**Which of the crystals that contain magnesium has the wanted density**

Among 11 crystals that contain magnesium, we look for one with a density of 8.54 g/cm³, within 0.20 g/cm³. The density is calculated for one candidate at a time with r2SCAN in VASP. The mean atomic mass needs no new calculation, since it is known for every candidate. Here it is.

| candidate | mean atomic mass (u) |
|---|---|
| MgSnTeSe (Ima2) | 87.40 |
| MgTe (wurtzite) | 75.95 |
| Y2MgAu2Sn (P3m1) | 119.13 |
| Mg3Cu2Cl2O4 (I4/mmm) | 30.45 |
| MgAuSn (half-Heusler) | 113.33 |
| Mg3Zn2O5 (R-3m) | 28.37 |
| Mg5In (R32) | 39.39 |
| MgZnGa2In2O8 (Pm) | 41.91 |
| Mg2Sc3GaO8 (R-3m) | 27.23 |
| Mg3BeTe4 (P-43m) | 74.04 |
| MgPb3S4 (Pm-3m) | 96.77 |

The choice of candidates is guided by what earlier results show for crystals that contain magnesium: a higher mean atomic mass usually comes with a higher density.

Starting with Mg2Sc3GaO8, we find a density of 3.90 g/cm³. The last result lies below the target, which calls for a higher mean atomic mass. The candidate Y2MgAu2Sn, at 119.13 u, yields 8.36 g/cm³. This result is within the tolerance, and so this crystal is the answer to the search.